# Finding the thickness of a film with (010) faces that gives HfPdSi (Pnma) a chosen surface energy

What thickness of a film with (010) faces gives HfPdSi (Pnma) a surface energy of 2.111 J/m², within 0.004 J/m²? MACE-MPA-0 calculations in MACE provide the answer. Calculations are available only at 3.9, 5.8, 7.8 and 9.7 Å.

The first result, at 9.7 Å, is 2.119 J/m².
At the first setting, which lies at one end of those available, the value is too high. It follows that the next candidate is 7.8 Å. This run gives 2.109 J/m².
That lies close enough to the target of 2.111 J/m², and the search stops here.